## Pressure required for a target density in AlIn2Te2S2 (P3m1)

This search determines the pressure that gives AlIn2Te2S2 (P3m1) a density of 4.995 g/cm³ within 0.020 g/cm³. Each run is a PBE+D3(BJ) calculation in VASP 6.6.1. Results can be obtained for 0, 1.5, 3 and 4.5 GPa, and for no setting in between or beyond.

At 1.5 GPa, the first calculation gives 5.156 g/cm³.

The last result is too high. Given that pressure raises the density, the search moves to 0 GPa. This setting yields 5.006 g/cm³.

This meets the target within the tolerance. The search ends after two runs.